Selection from sheets that contain iodine by ionisation energy

Among 13 sheets that contain iodine, an ionisation energy of 5.47 eV (tolerance 0.06 eV) is sought. Each candidate is calculated in turn with PBE using VASP. The band gap of each candidate is known from previous calculations:

```
candidate  band gap (eV)
Ge2IN               0.90
HgI2                1.42
GeI2                2.10
AuI                 2.23
ZnGeI6              0.42
MgI2                3.64
BiSbI6              2.31
CuI                 2.08
SnI2                2.04
NiI2                0.37
ZnCdI4              2.22
HfIN                0.99
PbIF                2.32
```

The choice follows a trend seen in earlier results for sheets that contain iodine: where the band gap is larger, the ionisation energy is mostly higher. For ZnCdI4, the first candidate, the ionisation energy comes out as 6.27 eV. The result exceeds the target. Next is a crystal with a smaller band gap, HfIN (0.99 eV), which gives 5.05 eV. The straight line through the last two results reaches the target at a band gap of about 1.41 eV, and HgI2 (1.42 eV) is closest among those left. It gives 6.21 eV. Outcome: none. Interval for the band gap, from the results and the search rule: 0.99 eV to 1.42 eV. Untried candidates in that interval: none. Closest result: HfIN, 5.05 eV.